Here we look for the biaxial strain in the (0001) plane at which the band gap of AlGa2N3 (P3m1) equals 4.614 eV, within 0.010 eV, based on PBE0 calculations in VASP 6.6.1. Each crystal structure had first been relaxed with HSE06, and these calculations build on that. Runs are available only at the following settings: -2, -1, 0, +1 and +2 %.

The first calculation is done at +1 % and comes out at 4.453 eV.

Since the result lies below the target and one run says nothing about the trend, a second run is made at +2 %. It yields 4.322 eV.

A linear estimate from the last two runs points to about -0.2 %. The run is made at 0 %, the nearest available setting, and yields 4.520 eV.

The last two runs, joined by a straight line, give an estimate of about -0.9 %. The next run therefore goes to -1 %, the nearest available setting, giving 4.576 eV.

Drawing a straight line through the last two results puts the target near -1.7 %. The closest setting on offer is -2 %, and it gives 4.613 eV.

This result is close enough to the target of 4.614 eV, and the search stops after five runs.

Here is the full list of runs, kept in the order in which they were made.

| strain (%) | band gap (eV) |
|---|---|
| 1 | 4.453 |
| 2 | 4.322 |
| 0 | 4.520 |
| -1 | 4.576 |
| -2 | 4.613 |